# Finding a crystal with a wanted longitudinal speed of sound among crystals of space group R3 that contain sulfur

Which of 11 crystals of space group R3 that contain sulfur has a longitudinal speed of sound of 4.9 km/s, within 0.1 km/s? We calculate the longitudinal speed of sound for one candidate at a time with PET-OMat-S in UPET.

We already know the volumes per atom from earlier calculations. They are:

| candidate | volume per atom (Å³) |
|---|---|
| Mn3SO6 | 10.503 |
| Sc3AlGa4S12 | 19.808 |
| Pd4Se7S | 20.276 |
| Ca2NbAlS6 | 23.814 |
| Ni3SO6 | 9.379 |
| Al3GaS6 | 17.832 |
| Y3Au3Se5S | 27.366 |
| GaIn3S6 | 21.843 |
| Ga3InS6 | 19.785 |
| Mg2ZrSnS6 | 21.587 |
| Fe4TeS7 | 14.057 |

A guide for crystals of space group R3 that contain sulfur: when the volume per atom is larger, the longitudinal speed of sound is mostly lower. Earlier results show this.

We start with Y3Au3Se5S, which gives 2.7 km/s. That is too low. So we take a crystal with a smaller volume per atom: Ga3InS6, at 19.785 Å³. It gives 4.9 km/s. The target was 4.9 km/s, and this crystal meets it. We stop after two runs.